Problem: for CuAu (P4/mmm), which pressure brings the Drude plasma energy to 8.737 eV within 0.010 eV? Each trial is an r2SCAN calculation in the unnamed code. The available settings are limited to 0, 5, 10 and 20 GPa.

The first run, at 0 GPa, gives 8.628 eV. An end setting was used first and its value is too low. Only one side is left to search, and 5 GPa comes next, with 8.701 eV. Still short of the target in the right direction, we move further to 10 GPa. It yields 8.762 eV. Result: no setting found. The neighbours 5 GPa and 10 GPa bracket 8.737 eV, both outside the tolerance, and 10 GPa comes closer, at 8.762 eV. Interpolating linearly, 8.737 eV would be reached at about 8.0 GPa.

The following table summarizes every run described above, in order.

```
pressure (GPa)  Drude plasma energy (eV)
0                                  8.628
5                                  8.701
10                                 8.762
```